Which of these 9 crystals that contain oxygen has a mean nearest-neighbour distance of 2.19 Å, within 0.04 Å? To answer that, the candidates were calculated one at a time with PBE+D3(BJ) in VASP. The table below gives the mean atomic mass of each candidate, which was known in advance.

```
candidate  structure  mean atomic mass (u)
RbCuO         I4/mmm                    55
MgZnO2          P3m1                    30
CeZrS2O2         R3m                    55
LiHO          P2_1/m                     8
Al2HgSiO6      P-3m1                    38
Ca3AsPO7        I4mm                    28
AgAsH4O4        P2/m                    25
AuBiH4O4        P2/m                    47
SiGeO4          P2_1                    27
```

Earlier results for crystals that contain oxygen show that those with a higher mean atomic mass mostly have a larger mean nearest-neighbour distance. That gives a sensible way to choose which candidate to try.

The search begins with Ca3AsPO7. Its mean nearest-neighbour distance is 1.98 Å.

The value is too low. Going to a higher mean atomic mass leads to Al2HgSiO6 at 38 u, which gives 1.85 Å.

The result for Al2HgSiO6 moved away from the target, against the rule of thumb, so the mean atomic mass is not all that counts. The search goes on. Since the value falls short, the next candidate is AuBiH4O4, whose mean atomic mass of 47 u is higher. The result is 1.23 Å.

This time the rule of thumb failed: AuBiH4O4 ended up further from the target. Clearly there is more to it than the mean atomic mass, but the search continues. Since the value falls short, the next candidate is RbCuO, whose mean atomic mass of 55 u is higher. The result is 2.17 Å.

This crystal is the answer, since its result is within the tolerance of the target.